## A survey of crystals of three elements for a prescribed Debye temperature

Which of 12 crystals of three elements has a Debye temperature of 172.6 K, to within 20.0 K? To answer this, the Debye temperature is calculated with PET-OMAD-S in UPET for one candidate at a time. The candidates, together with their mean nearest-neighbour distances from earlier calculations, are listed below.

```
candidate	structure	mean nearest-neighbour distance (Å)
Li2HfF6	P-31m	2.0051
TiAlNi2	Heusler	2.5236
WMo3N4	P2/m	2.1576
NbMoSi4	Cmme	2.6179
CsNa3I4	Pm-3m	3.4547
K2IBr	P4/mmm	3.3996
NaMgBi	P4/nmm	3.0530
WSnO5	Pmc2_1	1.8544
K4BrF3	Pm-3m	2.9042
Al4Sb3As	P3m1	2.5856
TiWC	I-4m2	2.0526
Ga3Sb2P	Imm2	2.4561
```

Earlier results for crystals of three elements show that those with a larger mean nearest-neighbour distance mostly have a lower Debye temperature, and this guides the choice of candidates.

1. The search begins with K4BrF3, whose Debye temperature is calculated to be 258.9 K.
2. Being too high, this value points to a crystal with a larger mean nearest-neighbour distance. NaMgBi, with 3.0530 Å, is calculated next and gives 179.9 K.

Accordingly, this is the crystal that was looked for, and no further candidates need be examined.